Finding a suitable electron affinity among films that contain bromine

The aim is to find, among 11 films that contain bromine, a crystal with an electron affinity of 1.40 eV, allowing 0.08 eV. Calculations with PBE in Quantum ESPRESSO are done for one candidate after another. Earlier calculations give the mean nearest-neighbour distance of each candidate, as listed in the following table.

\begin{tabular}{lrrr}
\hline
candidate & crystal structure & film & mean nearest-neighbour distance (Å) \\
\hline
Cs2BrCl(010) & C2/m & 12.8 Å & 3.4941 \\
CuBr(110) & zinc blende & 10.1 Å & 2.4226 \\
NaBr(001) & rock salt & 12.1 Å & 2.9840 \\
BaBrCl(100) & P4/nmm & 4.9 Å & 3.1240 \\
Hg2PBr(11-20) & R3m & 4.3 Å & 2.4826 \\
KScBr4(010) & Cmmm & 5.3 Å & 2.7621 \\
Ti2PBr(11-20) & P-6m2 & 5.0 Å & 2.4644 \\
WSBr(001) & F-43m & 10.1 Å & 2.4855 \\
Si4Br(111) & – & 13 Å, H-capped, Br at the surface & 2.3165 \\
KAlBrF3(100) & – & 7 Å, Br at the surface & 1.9992 \\
TlBr(001) & rock salt & 13.5 Å & 3.2042 \\
\hline
\end{tabular}

Within films that contain bromine, earlier results link a larger mean nearest-neighbour distance to a smaller electron affinity in most cases, which offers a guide for the search.

We begin with CuBr(110), for which the calculation gives 4.00 eV. Being above the target, this result leads us to Cs2BrCl(010), which has a larger mean nearest-neighbour distance of 3.4941 Å. The calculation returns 1.45 eV. Since this result falls within the tolerance, this is the crystal that was sought, found after two runs.